## Search among crystals of the CdI2 type for a given entropy at 298 K

This section looks among 9 crystals of the CdI2 type for one whose entropy at 298 K lies within 0.70 J/(K·mol of atoms) of 16.59 J/(K·mol of atoms). Each candidate was calculated in turn with PBEsol in VASP 6.6.1. For each candidate, the mean nearest-neighbour distance was already available from earlier calculations. These values are as follows.

| candidate | mean nearest-neighbour distance (Å) |
|---|---|
| PtTe2 | 2.69 |
| IrRu2 | 2.65 |
| PtRu2 | 2.61 |
| SrGe2 | 2.76 |
| Ta2C | 2.18 |
| CaGe2 | 2.69 |
| V2C | 2.01 |
| Al2Cu | 2.55 |
| BaGe2 | 2.82 |

For crystals of the CdI2 type, earlier results indicate that the entropy at 298 K is mostly higher where the mean nearest-neighbour distance is larger. I chose the candidates accordingly.

I began with BaGe2, which gave 40.81 J/(K·mol of atoms). The value was too high. V2C has a smaller mean nearest-neighbour distance (2.01 Å) and gave 16.13 J/(K·mol of atoms). With this result inside the tolerance, this crystal is the one sought, found after two runs.